A target band gap among crystals of space group P3m1 that contain sulfur

We search 14 crystals of space group P3m1 that contain sulfur for a band gap of 1.511 eV. The tolerance is 0.100 eV. Candidates are calculated one at a time with PW91 in SIESTA 5.4.2.

We already know the mean atomic mass of every candidate. It is listed below:

| candidate | mean atomic mass (u) |
|---|---|
| Mg3ZnS4 | 33.32 |
| Zn8SeS7 | 51.65 |
| Zn6SeS5 | 52.63 |
| Zn2SeS | 60.45 |
| CdHgTeS | 118.16 |
| Cd3SeS2 | 80.05 |
| Cd6SeS5 | 76.14 |
| Hg2SeS | 128.05 |
| Hg6Te2SeS3 | 136.16 |
| CdHgSeS | 106.01 |
| Mg8SeS7 | 31.11 |
| Hg6SeS5 | 120.23 |
| CdZnS2 | 60.48 |
| Hg3SeS2 | 124.14 |

Earlier results on crystals of space group P3m1 that contain sulfur help here. Where the mean atomic mass is higher, the band gap is mostly smaller. The next candidate is chosen on this basis. First candidate: Mg3ZnS4, with a band gap of 2.763 eV. Too high. The next choice is Cd3SeS2, whose mean atomic mass is higher, at 80.05 u. Its result is 0.742 eV. Linear estimate from the last two results: mean atomic mass about 62.27 u. Closest remaining candidate CdZnS2 (60.48 u) gives 1.429 eV. That crystal meets the target of 1.511 eV. The search ends after three runs.